This section seeks, among 11 crystals of space group R-3m, one whose maximum zone-centre phonon frequency without LO shift is 249.34 cm⁻¹ within 20.00 cm⁻¹. Each candidate is calculated in turn with PBEsol in VASP. Listed in the following table is the mean nearest-neighbour distance of each candidate, as obtained in earlier calculations.

```
candidate  mean nearest-neighbour distance (Å)
CuPtO2                                    1.95
Ni3O2                                     1.77
Sr3Ta2O8                                  1.99
KScO2                                     2.28
CaPbSe2                                   2.98
Li4PCl                                    2.43
TiNbGe2                                   2.57
NiCu                                      2.47
SrMgS2                                    2.73
K2BrCl                                    3.18
HfSnO4                                    2.17
```

The choice of the next candidate draws on earlier results for crystals of space group R-3m: there, a larger mean nearest-neighbour distance mostly accompanies a lower maximum zone-centre phonon frequency without LO shift.

A first calculation for CuPtO2 yields 612.66 cm⁻¹. The result is too high, so the next candidate should have a larger mean nearest-neighbour distance: TiNbGe2, at 2.57 Å, which gives 294.75 cm⁻¹. Drawing a straight line through the last two results places the target near a mean nearest-neighbour distance of 2.66 Å. The closest remaining candidate is SrMgS2, with 2.73 Å, which yields 278.68 cm⁻¹. A straight line through the last two results puts the target at a mean nearest-neighbour distance of about 3.02 Å. Of the candidates left, CaPbSe2 comes nearest at 2.98 Å, and it gives 195.97 cm⁻¹. After four runs, the search ends without a match. Going by the results so far and the rule that guided the search, the wanted crystal should have a mean nearest-neighbour distance between 2.73 Å and 2.98 Å, yet none of the untried candidates falls in that range. The closest result was that of SrMgS2, with 278.68 cm⁻¹.